BaCa2PbO (P4/mmm): the biaxial strain in the (100) plane that gives a density of 5.373 g/cm³ within 0.006 g/cm³ is sought. Each run uses PBE in Quantum ESPRESSO. The grid of settings is fixed at -0.5, 0, +0.5 and +1 %, so every run has to use one of these.

At 0 % the result is 5.387 g/cm³.

Current result: too high. Because stretching a crystal usually lowers its density, +0.5 % is the setting to try next. The run gives 5.355 g/cm³. No setting meets the target. 0 % and +0.5 % are neighbours, and 5.373 g/cm³ lies between their results, but neither result is within tolerance. The closest is 0 % at 5.387 g/cm³. A straight line between the two results reaches 5.373 g/cm³ at about +0.22 %.